Runs with PBEsol in SIESTA were used to locate the strain along [0001] under uniaxial stress at which the density of MgSnAs2 (R3m) equals 4.39 g/cm³ to within 0.01 g/cm³. The set of possible settings is fixed: -3, -1.5, 0, +1.5 and +3 %.

A first calculation at 0 % returns 4.32 g/cm³. So far the value is too low. The next setting follows from the fact that stretching a crystal usually lowers its density, which points to −3 %. Its result is 4.39 g/cm³. That is within the tolerance, so the search stops here.